**A target minimum direct gap among crystals that contain sulfur**

Which of 11 crystals that contain sulfur has a minimum direct gap of 1.01 eV, within 0.20 eV? The minimum direct gap is calculated with G0W0@PBE in ABINIT 10.8.3, one candidate at a time. Relaxation of the structures was done earlier, using PBEsol. For each candidate, the mean atomic mass is already available:

| candidate | mean atomic mass (u) |
|---|---|
| BeS (zinc blende) | 20.54 |
| MgCd2S3 (P3m1) | 57.55 |
| MgZn2S3 (P3m1) | 41.87 |
| BaSr2S3 (P-3m1) | 68.12 |
| MgZnHgS3 (P3m1) | 64.41 |
| CaS (rock salt) | 36.07 |
| MgHg2S3 (P3m1) | 86.94 |
| SrS (rock salt) | 59.84 |
| Ca3SeS2 (P-6m2) | 43.89 |
| RbNaS (P4/nmm) | 46.84 |
| BaTiSO2 (P4/mmm) | 49.85 |

For crystals that contain sulfur, earlier results show that the minimum direct gap is mostly smaller where the mean atomic mass is higher. This helps in choosing which candidate to try.

First comes CaS, with a minimum direct gap of 5.02 eV.

The result is above the target. A crystal with a higher mean atomic mass is next, BaSr2S3 at 68.12 u, and it gives 4.05 eV.

Since the value is too high, MgHg2S3 is chosen next for its higher mean atomic mass, 86.94 u. It gives 0.77 eV.

Given the rule of the search and the results of three runs, the wanted mean atomic mass should be between 68.12 u and 86.94 u. No candidate that has not yet been tried has a value in that span, so the search ends without a match. The best result was 0.77 eV, for MgHg2S3.